**Ionisation energy of Al2GaInSb4 (Cm) as a function of thickness of a film with (010) faces**

Target: an ionisation energy of 4.91 eV (within 0.01 eV) for Al2GaInSb4 (Cm). The thickness of a film with (010) faces is varied and each setting is calculated with r2SCAN in VASP. The entries for this crystal cover 4.4, 6.6, 8.8 and 11 Å and no other settings.

First run: 8.8 Å, giving 4.95 eV.

The value is above the target. With one point the direction is unknown, so the next run is at 6.6 Å, giving 4.99 eV.

The change moved away from the target. A run on the other side, at 11 Å, gives 4.91 eV.

This satisfies the tolerance. No more settings are tried.